CsF (rock salt): finding the biaxial strain in the (001) plane that gives the wanted mean nearest-neighbour distance

The task: find the biaxial strain in the (001) plane at which CsF (rock salt) has a mean nearest-neighbour distance of 2.887 Å, within 0.005 Å. We use PBEsol in VASP 6.6.1 for each run. Keep the available settings in mind. They are -3, -2, -1 and 0 %, and nothing in between.

At 0 %, the first run gives 2.979 Å. The last value was too high. Since stretching a crystal usually moves its atoms apart, the right move is toward −2 %. The result there is 2.919 Å.

Using a straight line through the last two runs, we expect the target near −3.1 %. The closest setting is −3 %, and it gives 2.889 Å. Good, that is within the tolerance. No more runs are needed.